At what share of As replaced by P does the lattice parameter a of Al2B2SbAs3 (Cm) reach 3.68 Å, within 0.01 Å? Calculations with PBEsol in VASP answer this. We may pick from 0, 16.7, 66.7, 83.3 and 100 %. No other setting can be run.

The search begins at 83.3 %, with a result of 3.49 Å.

That is too low. One run does not show which way to go. So a second run follows at 100 %. It gives 3.42 Å.

Next comes a linear estimate. The last two runs point to about 38 %. At 16.7 %, the closest setting, the result is 3.62 Å.

Still short of the target. Going further, to 0 %, gives 3.68 Å.

This is within the tolerance. The search ends.